The task was to find a crystal with a minimum direct gap of 2.646 eV, within 0.100 eV, among 12 crystals that contain lithium. Calculations used r2SCAN in GPAW, one crystal after another. Each candidate had a formation energy from previous calculations. These values are listed below.

\begin{tabular}{lr}
\hline
candidate & formation energy (eV/atom) \\
\hline
LiInS2 (I-42d) & -1.150 \\
LiZnP (half-Heusler) & -0.653 \\
Li2CN2 (I4/mmm) & -0.765 \\
LiAgGeS3 (P2\_1) & -0.681 \\
Cs2LiScCl6 (R-3m) & -2.401 \\
LiInSe2 (P3m1) & -0.966 \\
K2LiScCl6 (Fm-3m) & -2.325 \\
Li2ZnSnS4 (I-4) & -1.073 \\
Li2PdH4 (I4/mmm) & -0.347 \\
LiAlSe2 (R3m) & -1.127 \\
Li2HgSiTe4 (I-42m) & -0.546 \\
Li2S3 (Cmc2\_1) & -0.825 \\
\hline
\end{tabular}

The choice followed earlier results for crystals that contain lithium. In these, the minimum direct gap was mostly smaller where the formation energy was higher. We started with Li2HgSiTe4. It gave 1.209 eV. Too low. The next candidate needed a lower formation energy. LiAlSe2 had -1.127 eV/atom and gave 1.292 eV. That was too low. So a crystal with a lower formation energy came next: K2LiScCl6, with -2.325 eV/atom. It gave 4.245 eV. This was too high. We picked LiInS2, with a higher formation energy of -1.150 eV/atom. The result was 2.699 eV. The crystal matched the target. We stopped here.